The aim is to find, among 14 crystals of space group R3m that contain nitrogen, one with a density of 4.98 g/cm³ within 0.10 g/cm³. Candidates are calculated one after the other with r2SCAN in VASP 6.6.1.

The mean atomic mass of each candidate is already known and is listed below.

```
candidate   mean atomic mass (u)
Sc3In2N5                    43.5
Al2PN                       24.7
YScIn2N4                    52.4
Sc2In2BN5                   40.0
AlB4P4N                     20.8
AlSbAsN                     59.4
NaCSN                       20.3
In4SbP2N                    82.1
ScGaN2                      35.7
Sc2AlIn2N5                  41.7
Si2GeN4                     26.4
AlSbPN                      48.4
AlGaB2N4                    21.8
Ga2PN                       46.1
```

The choice is guided by earlier results for crystals of space group R3m that contain nitrogen, in which a higher mean atomic mass mostly coincides with a higher density.

1. For the first candidate, YScIn2N4, the density comes out as 6.77 g/cm³.
2. The result exceeds the target. The next candidate therefore has a lower mean atomic mass: Si2GeN4 (26.4 u), which gives 4.99 g/cm³.

This result lies within the tolerance, so this crystal is the one looked for.